**BeTe (wurtzite): adjusting biaxial strain in the (0001) plane to reach a set volume per atom**

We looked for the biaxial strain in the (0001) plane at which BeTe (wurtzite) has a volume per atom of 22.44 Å³, to within 0.06 Å³, using PBE in ABINIT. The possible settings were -1.5, -0.75, 0, +0.75 and +1.5 %, and runs were restricted to these.

We started at +0.75 %, which gave 23.01 Å³.
Because stretching a crystal usually gives it more volume and the last result was too high, the next setting followed directly: -0.75 %. Its run gave 22.43 Å³.
The target was met at -0.75 % with 22.43 Å³.
Interpolated between the runs, exactly 22.44 Å³ would be reached at about -0.724 %.